Target: volume per atom of In2SeS (P3m1) equal to 26.34 Å³, tolerance 0.20 Å³. Variable: pressure. Method: PBE+D3(BJ). Program: VASP. Runs are available only at the following settings: 0, 1.5, 3 and 6 GPa.

Starting at 6 GPa, the result is 24.22 Å³. Because pressure lowers the volume per atom, and the value obtained so far is too low, the search moves to 1.5 GPa. This run gives 26.46 Å³. At 1.5 GPa, with 26.46 Å³, the condition is fulfilled, and the search ends after two runs.